For MnCo (CsCl type), a volume per atom of 10.723 Å³ is targeted, with a tolerance of 0.006 Å³. The strain along [001] under uniaxial stress is varied, and each setting is calculated with LDA in GPAW. Runs could be carried out at 0, +1.5, +3 and +4.5 % and at no other setting.

The search begins at +4.5 %, which gives 10.852 Å³. It is known that stretching a crystal usually gives it more volume. With the current value too high, this fixes the side on which the next setting lies. The run at +3 % gave 10.814 Å³. Drawing a straight line through the last two points places the target near -0.6 %. At 0 %, the nearest setting, the result is 10.723 Å³. This result lies within the tolerance, so the search ends here.